Which of 11 crystals of space group Fdd2 reaches a band gap of 5.49 eV, within 0.08 eV? Each candidate is calculated in turn with PBEsol in GPAW. The table gives the known mean atomic mass of each candidate.

| candidate | mean atomic mass (u) |
|---|---|
| Sr3Sb4 | 107.1 |
| Sr3Bi4 | 157.0 |
| P2O5 | 20.3 |
| Sr3As4 | 80.4 |
| Ba2AlPd2 | 102.9 |
| Sr3P4 | 55.3 |
| Sr2AlPd2 | 83.0 |
| Ag2O3 | 52.7 |
| Hf2Al3 | 87.6 |
| ZrP2S6 | 38.4 |
| VSiGe | 50.6 |

Since earlier results for crystals of space group Fdd2 mostly pair a higher mean atomic mass with a smaller band gap, the search is steered accordingly.

The calculation for ZrP2S6, taken first, yields 2.00 eV. The result is too low, which points to a lower mean atomic mass. The next candidate is therefore P2O5, with a mean atomic mass of 20.3 u, and it gives 5.52 eV. This crystal matches the target, and the search ends here.